Runs with PBE in VASP were made to find the biaxial strain in the (001) plane at which PtS (P4_2/mmc) had a volume per atom of 19.378 Å³, within 0.030 Å³. The set of settings at which runs could be made was restricted to -0.75, 0, +0.75 and +1.5 %.

Starting at 0 %, the calculated value was 19.021 Å³. The run left the value too low. As stretching a crystal usually gives it more volume, the setting was moved to +1.5 %, and the result was 19.365 Å³. This value was accepted as within the tolerance, which ended the search.